At which strain along [010] under uniaxial stress does the density of TiSiO4 (P2) come to 2.40 g/cm³, within 0.01 g/cm³? Calculations with r2SCAN in VASP are used to answer this. The available settings were limited to -3.6, -2.4, -1.2 and 0 %.

At 0 %, the first run yields 2.37 g/cm³. So far the result is too low, and because stretching a crystal usually lowers its density, the search moves to -1.2 %. There the calculation gives 2.40 g/cm³. Here the target of 2.40 g/cm³ is met within the tolerance, after two runs in total.